Target: a density of 5.33 g/cm³ for Sc3GaN4 (R-3m), within 0.01 g/cm³. Variable: biaxial strain in the (0001) plane. Method: PBEsol in VASP. The available settings are limited to -3.6, -2.4, -1.2 and 0 %.

First run, at -2.4 %: 5.23 g/cm³. The value is too low. Since stretching a crystal usually lowers its density, the next setting is -3.6 %, which gives 5.33 g/cm³. This is within tolerance. The search ends.